Which of 10 crystals with the cubic perovskite structure that contain fluorine has a density of 5.658 g/cm³, within 0.100 g/cm³? We compute the density one candidate at a time with PET-MAD-S 1.6+D3(BJ) in UPET.

Known values of the mean atomic mass for the candidates:

```
candidate	mean atomic mass (u)
NaCdF3	38.5
CsMgF3	42.8
RbMgF3	33.4
NaMgF3	20.9
CsPbF3	79.4
CsCdF3	60.5
KCdF3	41.7
RbCaF3	36.5
KMgF3	24.1
RbCdF3	51.0
```

Following earlier results for crystals with the cubic perovskite structure that contain fluorine, in which a higher mean atomic mass mostly came with a higher density, the choice is made accordingly.

For NaMgF3, the first candidate, the result is 2.990 g/cm³.

Since the value is too low, we pick CsCdF3 with its higher mean atomic mass (60.5 u) and obtain 5.673 g/cm³.

This lies close enough to the target of 5.658 g/cm³, which makes this crystal the answer.